The task is to determine the strain along [001] under uniaxial stress that brings the volume per atom of NaTaO3 (Pnma) to 12.13 Å³ ± 0.02 Å³, by calculations with PET-OMat-S in UPET 0.3.1. Runs can be performed at -2, -1, 0, +1 and +2 % and at no other settings.

The first run, at +1 %, gives 12.22 Å³.

The value so far is too high. Since stretching a crystal usually gives it more volume, the next setting is 0 %. It gives 12.13 Å³.

The search ends here, after two runs. The result is within the tolerance.